## Finding a set minimum optical phonon frequency among crystals that contain lanthanum

The question is which of 13 crystals that contain lanthanum reaches a minimum optical phonon frequency of 64.4 cm⁻¹, within 7.0 cm⁻¹. Each candidate is calculated in turn, with PBE+D3(BJ) in CP2K 2026.2. The mean atomic mass is already known for each candidate:

| candidate | mean atomic mass (u) |
|---|---|
| LaBi2 (Cmmm) | 185.62 |
| LaAgO2 (R-3m) | 69.69 |
| LaAlS3 (I-4m2) | 52.41 |
| LaLuO3 (P3m1) | 72.38 |
| LaB2 (I4/mmm) | 53.51 |
| LaAlTe3 (P3m1) | 109.74 |
| LaPb3 (Cu3Au type) | 190.13 |
| LaAlSe3 (I-4m2) | 80.56 |
| LaCuO2 (R-3m) | 58.61 |
| LaInTe3 (P3m1) | 127.31 |
| LaB6 (Pm-3m) | 29.11 |
| LaC2 (I4/mmm) | 54.31 |
| LaZnCu (Imm2) | 89.28 |

Guide for the search: in earlier results for crystals that contain lanthanum, the minimum optical phonon frequency is mostly lower where the mean atomic mass is higher. Start with LaB6. The run gives 187.7 cm⁻¹. This is too high. The next choice is LaAlTe3, whose mean atomic mass is higher, at 109.74 u. It gives 30.1 cm⁻¹. A straight line through the last two results puts the target at a mean atomic mass of about 92.19 u. Closest among those left is LaZnCu (89.28 u), which gives 64.4 cm⁻¹. This crystal is the one sought. The search ends.